Minimum direct gap of BN (P-6m2) as a function of biaxial strain in the (0001) plane

For BN (P-6m2), the biaxial strain in the (0001) plane is varied until the minimum direct gap lies within 0.020 eV of 4.225 eV. The minimum direct gap at each setting is calculated with optB88-vdW in SIESTA 5.4.2. Runs are available only at 0, +1, +2 and +3 %.

The first run, at 0 %, gives 4.345 eV. The starting run, at the edge of the range, returned a value above the target. This leaves settings on a single side. The run with +2 % follows and yields 4.176 eV. A linear estimate from the last two runs puts the target near +1.4 %. The closest setting available is +1 %, and it yields 4.261 eV. The target of 4.225 eV lies between the results for the neighbouring settings +1 % and +2 %, but neither is within the tolerance. The closest is +1 %, with 4.261 eV. A straight line between the two results reaches the target at about +1.4 %.